### Finding the pressure at which TiAl (P4/mmm) reaches a target longitudinal speed of sound

To answer at which pressure the longitudinal speed of sound of TiAl (P4/mmm) reaches 7.392 km/s within 0.020 km/s, runs with PBEsol in VASP are carried out. Only the settings 0, 2, 4, 6 and 8 GPa were available for the runs.

The first run, at 4 GPa, gives 7.611 km/s. This is too high, and a single run does not show which way to go, so a second run is made at 8 GPa. It gives 7.799 km/s. Drawing a straight line through the last two results puts the target at about -0.7 GPa, so the next run is at 0 GPa, the nearest setting available. It gives 7.391 km/s. Since this result is close enough to the target of 7.392 km/s, the search ends.